Calculations with PBEsol in SIESTA 5.4.2 are used to determine the pressure at which the mean nearest-neighbour distance of BiSbO4 (Cmmm) equals 2.0668 Å, within 0.0030 Å. It is assumed that runs are possible at 0, 4, 8 and 12 GPa and at no other settings.

A starting value of 2.0764 Å is obtained at 0 GPa.

It is known that pressure usually brings the atoms closer together. With the current value too high, the setting is therefore moved to 4 GPa, and 2.0616 Å is obtained.

Between 0 GPa and 4 GPa, which are neighbours among the available settings, the result passes through 2.0668 Å. Neither value is within the tolerance, however. The setting 4 GPa comes closest, giving 2.0616 Å. If a straight line is drawn between the two results, the target is met at about 2.6 GPa.